The question is which biaxial strain in the (110) plane gives Ba2HfO4 (I4/mmm) a density of 7.20 g/cm³, to within 0.01 g/cm³. I answered it with MACE-MPA-0 calculations in MACE 0.3.16. Runs are only available at -1, -0.5, 0, +0.5 and +1 %.

First run at 0 %, result 7.15 g/cm³. Stretching a crystal usually lowers its density. With the current value too low, that points to -1 %, and the run there gives 7.24 g/cm³.

A linear estimate from the last two runs points to about -0.56 %, so I ran the nearest setting, -0.5 %: 7.19 g/cm³. That meets the target of 7.20 g/cm³ within the tolerance, so no further runs are needed.